# Screening crystals of three elements for a target minimum direct gap

Which of 10 crystals of three elements has a minimum direct gap of 3.7 eV, within 0.1 eV? The minimum direct gap is calculated with HSE06@PBE in GPAW 26.7.0, one candidate at a time. Structures were relaxed beforehand with PBEsol.

The table gives the known mean atomic mass of every candidate.

```
candidate  structure  mean atomic mass (u)
WSn2O5          C2/m                    63
RbGeCl3       P2_1/m                    53
GaBAs2           R3m                    58
Cd8Se7S           Pm                    93
Hf2GeN4       P2_1/m                    69
YGaN2          P-4m2                    47
K2SnCl6       P2_1/c                    46
Zn3CdTe4       P-43m                   102
Li3BrO         Pm-3m                    23
KNaS            Pnma                    31
```

Among crystals of three elements, a higher mean atomic mass has mostly gone with a smaller minimum direct gap in earlier results, and the search uses this.

The first candidate is Zn3CdTe4, with a minimum direct gap of 1.9 eV. The value falls short of the target, so the next candidate has a lower mean atomic mass. Hf2GeN4, at 69 u, gives 2.7 eV. The linear estimate is a mean atomic mass of about 28 u. Of the remaining candidates, KNaS comes closest with 31 u, and it gives 3.7 eV. This crystal matches the target value 3.7 eV, so the search stops after three runs.